## The strain along [110] under uniaxial stress that gives LaAlO3 (cubic perovskite) a chosen density

The target is a density of 6.56 g/cm³ for LaAlO3 (cubic perovskite), within 0.01 g/cm³. The setting to vary is strain along [110] under uniaxial stress. Each run uses PET-OMAD-S in UPET. The settings at which a calculation may be performed are restricted to -3, -1.5, 0, +1.5 and +3 %.

At 0 %, the first run yields 6.50 g/cm³. So far the result was too low. It is known that stretching a crystal usually lowers its density. That pointed to -3 % as the next setting. The run gave 6.62 g/cm³. Draw a straight line through the last two results. It meets the target near -1.5 %. The closest setting is -1.5 %, which gives 6.57 g/cm³. The value is close enough to the target. No further runs are needed.